To find a crystal among 14 crystals of space group Pmmm whose transverse speed of sound equals 5.168 km/s within 0.100 km/s, we calculated the transverse speed of sound candidate by candidate using PET-OMAD-S in UPET. The table below lists the volume per atom of each candidate, as known from earlier calculations.

| candidate | volume per atom (Å³) |
|---|---|
| LiYZnP2 | 16.216 |
| YTaB4 | 10.177 |
| YNbB4 | 10.265 |
| HfAlB4 | 9.170 |
| Hf2SiGe | 17.741 |
| Zn2PdPt | 13.829 |
| Ti2TaNbSi4 | 14.973 |
| ScHfB4 | 9.767 |
| YSc2AlN4 | 11.292 |
| Sn3Pb3Te5S | 31.108 |
| YVB4 | 9.681 |
| V2SiGe | 13.282 |
| YScB4 | 10.867 |
| HfTiB4 | 9.114 |

Earlier results for crystals of space group Pmmm show that those with a larger volume per atom mostly have a lower transverse speed of sound, and this trend guided the choice among the candidates.

For the first candidate, V2SiGe, we obtain a transverse speed of sound of 3.415 km/s. As the value lies below the target, the search continued with HfAlB4, which has a smaller volume per atom of 9.170 Å³ and gives 4.361 km/s. This is below the target, so we turned to a crystal with a smaller volume per atom, namely HfTiB4 (9.114 Å³), which gives 5.209 km/s. The crystal thus meets the target of 5.168 km/s within the tolerance and is the one the search was aimed at.